## Picking one of the crystals of two elements by its cohesive energy

Out of 9 crystals of two elements, we wanted the one whose cohesive energy is 3.78 eV/atom, give or take 0.05 eV/atom. Each candidate was calculated in turn with Hartree-Fock, using VASP. The crystal structures themselves had been relaxed beforehand with a different method, AFQMC. The mean atomic mass of every candidate was known beforehand. Here it is:

| candidate | mean atomic mass (u) |
|---|---|
| ZnTe (zinc blende) | 96.5 |
| BeS (zinc blende) | 20.5 |
| SrO (rock salt) | 51.8 |
| MgSe (rock salt) | 51.6 |
| MgO (rock salt) | 20.2 |
| MgS (zinc blende) | 28.2 |
| Be2C (antifluorite) | 10.0 |
| MgO (CsCl type) | 20.2 |
| AlAs (zinc blende) | 51.0 |

A helpful pattern from earlier work on crystals of two elements is that those with a higher mean atomic mass mostly have a lower cohesive energy. We can use that to decide which candidate to try. I started with BeS, which gives 3.33 eV/atom. This is less than the target, which points toward a lower mean atomic mass. Be2C, with 10.0 u, gives 3.81 eV/atom. That is close enough to 3.78 eV/atom, so the search stops with this crystal.